At which pressure does Si5Ge (I-4m2) attain a lattice parameter a of 3.8251 Å, within 0.0030 Å? The question was addressed by a series of PBEsol calculations in GPAW. Calculations are available only at 0, 1, 2 and 4 GPa.

The search was started at 0 GPa, where a value of 3.8757 Å was obtained. As the result is too high and pressure usually shortens the lattice parameters, the search was moved accordingly. With 1 GPa, 3.8617 Å was obtained. Joining the last two results by a straight line puts the target at roughly 3.6 GPa. At 4 GPa, the nearest available setting, the result was 3.8237 Å. This is within the tolerance of the target, and the search was ended after three runs.